At what biaxial strain in the (111) plane does the in-plane stress of HgSe (zinc blende) reach 0.9 GPa, to within 0.2 GPa? This question is addressed here by calculations with PET-MAD-S 1.6 in UPET. The set of settings at which calculations were possible is limited to -2.4, -1.2, +1.2 and +2.4 %.

The search begins at -1.2 %, where the value obtained is -0.9 GPa. Given that the present result is too low, and given that more stretching needs more tensile stress, the appropriate next setting is +1.2 %. It gives 0.9 GPa. This value meets the target of 0.9 GPa within the tolerance, so no further runs are required.